The question is which of 11 crystals that contain cobalt has a volume per atom of 9.5 Å³, within 0.1 Å³. I calculated the volume per atom one candidate at a time with PBEsol in VASP. I started from the mean atomic mass, which is known for all candidates:

| candidate | structure | mean atomic mass (u) |
|---|---|---|
| MnCo3Ni3Pt | P-4m2 | 75.36 |
| NbCoAgRh | Pmmm | 90.65 |
| Na2CoNiO4 | P-3m1 | 28.45 |
| Mn4Co3Pt | P4/mmm | 73.95 |
| Co4SiGe | P2_1/m | 56.07 |
| Li2AlCoO4 | C2/m | 20.47 |
| CoNi12PdPt2 | Fmm2 | 78.74 |
| AlCo3 | P-6m2 | 50.95 |
| Al8Co3Ni5 | Pmmm | 42.88 |
| Co2NiRh | P4/mmm | 69.87 |
| Fe4CoNi3 | I4/mmm | 57.30 |

Among crystals that contain cobalt, a higher mean atomic mass has mostly gone with a larger volume per atom in earlier results. I relied on that when picking candidates. For Co2NiRh, my first candidate, the volume per atom is 11.3 Å³. With the value too high, the next candidate is Al8Co3Ni5, with a lower mean atomic mass (42.88 u). It yields 11.6 Å³. That result for Al8Co3Ni5 goes against the trend, so the mean atomic mass alone doesn't decide it. I continued from this point. Since the value is too high, the next choice is Li2AlCoO4, whose mean atomic mass is lower at 20.47 u. The result is 8.0 Å³. The straight line through the last two points hits the target around a mean atomic mass of 29.81 u. Na2CoNiO4 is closest among the rest, with 28.45 u, and gives 9.5 Å³. So this crystal is the answer, after four runs.